Which of 16 crystals that contain sulfur has a band gap of 2.86 eV, within 0.07 eV? The band gap is calculated with PBEsol in VASP, one candidate at a time. The formation energy of each candidate, taken from earlier calculations, is listed below.

| candidate | structure | formation energy (eV/atom) |
|---|---|---|
| Hg4Te2SeS | Amm2 | −0.14 |
| ZnGaPS | R3m | −0.59 |
| Re3WTe4S4 | R3m | −0.45 |
| ZnHg2S3 | P3m1 | −0.35 |
| CaMnS2 | R3m | −1.09 |
| Zn4Hg4Se3S5 | Cm | −0.44 |
| Ca4TeS3 | Pm-3m | −1.97 |
| Na4AuBiS4 | C2/m | −0.65 |
| ZrHfSN2 | Cm | −1.76 |
| SrMnSO6 | P312 | −1.88 |
| Al2In2S5O | C2 | −0.99 |
| HgPb2Te2S | P3m1 | −0.16 |
| NaGdSeS | R3m | −1.78 |
| Zr2ZnPbS6 | Pmm2 | −1.01 |
| MnS2 | Fd-3m | −0.59 |
| RbLiS | P4/nmm | −1.23 |

The selection was guided by earlier results for crystals that contain sulfur, according to which those with a higher formation energy mostly have a smaller band gap. The first candidate is ZnGaPS. Its band gap comes out as 1.76 eV. To raise the value, RbLiS is calculated (formation energy −1.23 eV/atom, lower): 2.86 eV. This crystal is the one sought, and the search ends here.